For Al3Ga5As5N3 (P3m1), we look for the share of As replaced by Sb that gives a volume per atom of 20.9 Å³ within 0.2 Å³, using LDA calculations in VASP. We restrict the calculations to the settings 0, 20, 60, 80 and 100 %, since the setup admits no others.

At 80 %, the first calculation yields 20.1 Å³. This is too low, and one run does not show which way to go, so we make a second run at 60 %. It gives 19.4 Å³.

The last step goes the wrong way, so we move to 100 %, on the other side. It gives 20.9 Å³. This is close enough to the target of 20.9 Å³, and the protocol ends after three runs.